Fermi velocity of WN (WC type) as a function of pressure

Target: a Fermi velocity of 7.68 ×10⁵ m/s ± 0.01 ×10⁵ m/s for WN (WC type). Parameter varied: pressure. Method: PBEsol, GPAW 26.7.0. The protocol allows calculations at 0, 4, 8 and 16 GPa and at no intermediate or further settings.

Starting at 0 GPa, the calculation yields 7.38 ×10⁵ m/s. Since the result at the extreme setting was already too low, the search continues on the one remaining side with 4 GPa, which gives 7.46 ×10⁵ m/s. On a linear estimate the target lies at about 15.0 GPa. Of the settings available, 16 GPa is nearest. It gives 7.68 ×10⁵ m/s. This meets the target of 7.68 ×10⁵ m/s within the tolerance, and the search stops here.

The table below records every run in the sequence in which it was made.

```
pressure (GPa)  mean Fermi velocity (×10⁵ m/s)
0                                         7.38
4                                         7.46
16                                        7.68
```